The uniaxial stress of ZnCdTe2 (P-4m2) depends on the strain along [001] under uniaxial stress. The setting at which it reaches -0.5 GPa, within 0.1 GPa, is located here by calculations with PBE in VASP 6.6.1. Calculations can be performed only at the following settings: -1.6, -0.8, +0.8 and +1.6 %.

A first calculation at +1.6 % yields 0.5 GPa. The value obtained so far is too high. Since more stretching needs more tensile stress, the next run is made at +0.8 %, which gives 0.2 GPa.

On a linear estimate from the preceding two runs, the target should be met near -1.07 %. The next run is at -0.8 %, the nearest setting available, and gives -0.2 GPa. A linear estimate from the last two results places the target near -2.00 %. The run is therefore made at -1.6 %, the closest setting available, and yields -0.5 GPa. This result agrees with the target of -0.5 GPa within the tolerance, and the search ends after four runs.